The question is which of 13 crystals that contain niobium reaches a density of 7.44 g/cm³, to within 0.20 g/cm³. Each candidate is calculated separately with r2SCAN, using VASP 6.6.1. We already know the mean atomic mass of each candidate. These values are listed here.

```
candidate,structure,mean atomic mass (u)
Sr2NbSnO6,P4/mmm,48.3
Nb2MoN3,P-62m,54.0
Nb4WMo3,I4/mmm,105.4
Nb3AlPtMo3,R3,98.6
Nb3Al8,C2/m,45.0
Nb3RuO8,Immm,42.3
TaNbVN3,P3m1,61.1
HfTi3NbN5,Imm2,48.5
Hf2Ta3NbC6,Pm,88.7
Hf3Nb5C2N6,Amm2,69.3
SrCaNbGaO6,I-4,38.6
NbRu,Cmmm,97.0
ZrTiNb,P-6m2,77.3
```

For crystals that contain niobium, earlier results give a useful rule: when the mean atomic mass is higher, the density is mostly higher too. The choice below follows this rule.

Starting with Sr2NbSnO6, we obtain 5.98 g/cm³.

Too low. Following the rule of thumb, we pick TaNbVN3, with a higher mean atomic mass of 61.1 u. The result is 10.01 g/cm³.

Linear estimate from the last two results: mean atomic mass about 52.9 u. The nearest remaining candidate, Nb2MoN3 at 54.0 u, gives 8.44 g/cm³.

From the last two results, a straight line points to a mean atomic mass near 49.5 u. HfTi3NbN5 is nearest among those left, with 48.5 u, and gives 7.87 g/cm³.

No crystal was found. To see why the search stops, compare two facts. First, the results so far and the search rule require a mean atomic mass between 48.3 u and 48.5 u. Second, none of the candidates not yet tried lies in that range. The result nearest to the range was 7.87 g/cm³, for HfTi3NbN5.